Using r2SCAN in the unnamed plane-wave code, we searched for the share of O replaced by N that brings the lattice parameter a of KTaO3 (cubic perovskite) to 4.006 Å, with a tolerance of 0.001 Å. Only the settings 0, 4.17, 8.33 and 16.67 % were available for runs, and no values between them have been computed.

Our starting point was 16.67 %, where the calculation gave 4.020 Å. After the first run, made at an extreme of the range, came out too high, the direction of the search was fixed, and the following run at 8.33 % produced 4.006 Å. That is close enough to the target of 4.006 Å, and no further runs were needed.